The question is which biaxial strain in the (001) plane brings the volume per atom of SnSe (rock salt) to 25.23 Å³, within 0.10 Å³. Each run uses PBEsol in ABINIT. Runs can be made at -2, -1, 0, +1 and +2 % and at no other settings.

The search starts at 0 % and gets 26.27 Å³.

Because stretching a crystal usually gives it more volume, a value that is too high points to -1 %. That setting gives 25.78 Å³.

A straight line through the last two runs reaches the target at about -2.1 %. The nearest available setting, -2 %, gives 25.30 Å³.

The result lies within tolerance, and the search is complete after three runs.